The question was which shear strain between [001] and [110] brings the mean nearest-neighbour distance of AlP (zinc blende) to 2.3540 Å, give or take 0.0004 Å. I answered it with PBE+D4 runs in VASP. We can only run it at 0, +0.75, +1.5 and +2.25 %.

At +0.75 %, the result was 2.3569 Å. That was above the target, and one run can't show the direction. A second run at +2.25 % gave 2.3510 Å.

A straight line through the two latest results hits the target near +1.49 %. The nearest setting is +1.5 %, and there the result was 2.3539 Å. This lies within the tolerance of the target. The search took three runs.